## Target longitudinal speed of sound among crystals that contain niobium

SevenNet-l3i5 calculations in SevenNet 0.13.0, one candidate at a time, seek a longitudinal speed of sound of 6.834 km/s (within 0.100 km/s) among 12 crystals that contain niobium.

Earlier calculations provide the volume per atom of every candidate, listed below.

```
candidate                  volume per atom (Å³)
TiNbRu2 (P4/mmm)                          15.35
NbRhIr2 (P4/mmm)                          15.13
NaNb2AgO6 (R3)                            12.73
KLaNb2O6 (P4/mmm)                         13.63
Sc2TaNbO8 (C2)                            11.40
TiTaNbC3 (Pm)                             10.98
Li6NbAsO8 (P2)                             9.30
Ba2SrNb3O9 (P4/mmm)                       14.13
NbRuPb2O6 (P4/mmm)                        13.40
Nb2VCN2 (I4mm)                            10.54
SrNbO3 (cubic perovskite)                 13.69
Nb2GeC (P3m1)                             17.13
```

Among crystals that contain niobium, those with a larger volume per atom have mostly had a lower longitudinal speed of sound in earlier results, and the choice of candidates follows this.

For Ba2SrNb3O9, the first candidate, the longitudinal speed of sound is 6.584 km/s. Too low. Next is KLaNb2O6, whose volume per atom is smaller at 13.63 Å³, giving 6.754 km/s. The value falls inside the tolerance, so the search stops with this crystal.